The pressure is varied until the density of K3NaS2O8 (P-3m1) equals 3.220 g/cm³ to within 0.030 g/cm³. Each run is a calculation with PET-MAD-S 1.6 in UPET 0.3.1. Runs can be carried out at 0, 2.5, 5, 7.5 and 10 GPa only.

At 0 GPa, the starting point, the calculation returns 2.734 g/cm³. The present value is too low. As pressure raises the density, the appropriate next setting is 5 GPa. The calculation at this setting gives 3.026 g/cm³. Fitting a straight line to the two most recent runs gives an estimate of about 8.3 GPa. The nearest setting that can be used is 7.5 GPa, where the result is 3.137 g/cm³. The straight line through the two latest results crosses the target at about 9.4 GPa. Accordingly, the next run is made at 10 GPa, the closest available setting. It gives 3.235 g/cm³. This result is within the tolerance, and the search ends after four runs.

For reference, all runs described above are summarised below in chronological order.

| pressure (GPa) | density (g/cm³) |
|---|---|
| 0 | 2.734 |
| 5 | 3.026 |
| 7.5 | 3.137 |
| 10 | 3.235 |